To find which of 10 gallium vacancies in crystals that contain phosphorus reaches a defect formation energy of 4.6 eV within 0.1 eV, we ran PBE calculations in the unnamed code, one candidate at a time.

Values of maximum shift of a host atom for all candidates were available from earlier calculations:

| candidate | crystal structure | defect | max. shift of a host atom (Å) |
|---|---|---|---|
| Ga4B2SbP5 | P3m1 | Ga vacancy (site 1 of 4), cell of 35 atoms | 0.350 |
| Ga6AsP5 | Cm | Ga vacancy (site 3 of 6), cell of 35 atoms | 0.565 |
| GaP | zinc blende | Ga vacancy, cell of 31 atoms | 0.095 |
| Ga2AsP | P-4m2 | Ga vacancy (next to 4 P), cell of 31 atoms | 0.099 |
| Ga3AsP2 | P3m1 | Ga vacancy (next to 4 P), cell of 23 atoms | 0.119 |
| Al2GaP3 | Cm | Ga vacancy (site 2 of 2), cell of 23 atoms | 0.858 |
| Ga3As2P | I-4m2 | Ga vacancy (next to 2 As and 2 P), cell of 29 atoms | 0.304 |
| Ga4AsP3 | Amm2 | Ga vacancy (next to 4 P), cell of 31 atoms | 0.092 |
| GaAlP2 | Pmn2_1 | Ga vacancy, cell of 31 atoms | 0.073 |
| Ga4In2Sb5P | Pm | Ga vacancy (site 4 of 4), cell of 23 atoms | 0.615 |

The choice followed earlier results for gallium vacancies in crystals that contain phosphorus, in which a larger maximum shift of a host atom was mostly accompanied by a lower defect formation energy. The first candidate was the Ga vacancy in Ga2AsP, and its defect formation energy came out as 3.9 eV. The value was below the target. We moved to a smaller maximum shift of a host atom and took the Ga vacancy in GaAlP2 (0.073 Å), which gave 4.6 eV. So this was the crystal in question, found after two runs.